This search looked for the biaxial strain in the (001) plane that brought the minimum direct gap of In2ICl (Amm2) to 1.82 eV, with a tolerance of 0.01 eV, using HSE06 in PySCF 2.15.1. The geometries had been relaxed with a different method, rVV10, prior to these calculations. The workflow allowed runs at 0, +1.2, +2.4 and +3.6 % and at no other settings.

A first calculation was made at +1.2 %. The result was 1.76 eV. As the value fell short of the target and one run could not show the direction, a second run was made at +2.4 %. It returned 1.82 eV. The tolerance was met at this point, and the search ended.